The task is to find the biaxial strain in its plane that brings the mean nearest-neighbour distance of ZrTiP2Cl2 (single layer) to 2.540 Å, within 0.001 Å. Each run is a calculation with PBE in GPAW 26.7.0. Calculations are available only at the following settings: 0, +0.5, +1 and +2 %.

We begin at 0 %. The result is 2.516 Å. The current value is too low. We recall that stretching a crystal usually moves its atoms apart. This points to +1 % as the next setting, and the calculation gives 2.528 Å. Drawing a straight line through the last two points, we expect the target near +2.00 %. The run at +2 %, the nearest setting, gives 2.540 Å. The target of 2.540 Å is thus met. The search required three runs.